The question: which of 15 crystals that contain tungsten has a formation energy of -1.98 eV/atom, within 0.10 eV/atom? The formation energy is calculated with LDA in SIESTA 5.4.2, one candidate at a time.

Each candidate's mean atomic mass is known in advance, as follows:

```json
[
  {"candidate": "WSbI", "structure": "P-6m2", "mean atomic mass (u)": 144},
  {"candidate": "TiW4", "structure": "C2/m", "mean atomic mass (u)": 157},
  {"candidate": "ReWTe4", "structure": "Cm", "mean atomic mass (u)": 147},
  {"candidate": "NiW", "structure": "R-3m", "mean atomic mass (u)": 121},
  {"candidate": "TaWSe2S2", "structure": "C2/m", "mean atomic mass (u)": 98},
  {"candidate": "TiWMo2Te8", "structure": "P3m1", "mean atomic mass (u)": 120},
  {"candidate": "WMoP2Cl2", "structure": "P-6m2", "mean atomic mass (u)": 69},
  {"candidate": "WMo3O8", "structure": "P2/m", "mean atomic mass (u)": 50},
  {"candidate": "Al5CuWMo", "structure": "P4/mmm", "mean atomic mass (u)": 60},
  {"candidate": "WO2", "structure": "fluorite", "mean atomic mass (u)": 72},
  {"candidate": "ZrWO5", "structure": "Pm", "mean atomic mass (u)": 51},
  {"candidate": "Al3Ga3WO12", "structure": "R3", "mean atomic mass (u)": 35},
  {"candidate": "TiTaW2Si4", "structure": "Pmm2", "mean atomic mass (u)": 89},
  {"candidate": "WMoO5", "structure": "Amm2", "mean atomic mass (u)": 51},
  {"candidate": "TaWMo2Se8", "structure": "Cm", "mean atomic mass (u)": 99}
]
```

We know something from earlier results. In crystals that contain tungsten, the formation energy is mostly higher when the mean atomic mass is higher. The search uses this.

1. We start with ReWTe4. The result is 0.13 eV/atom.
2. Above the target, so we move to a lower mean atomic mass. WO2 (72 u) yields -1.95 eV/atom.

This is the crystal we were looking for. Its result matches the target, -1.98 eV/atom.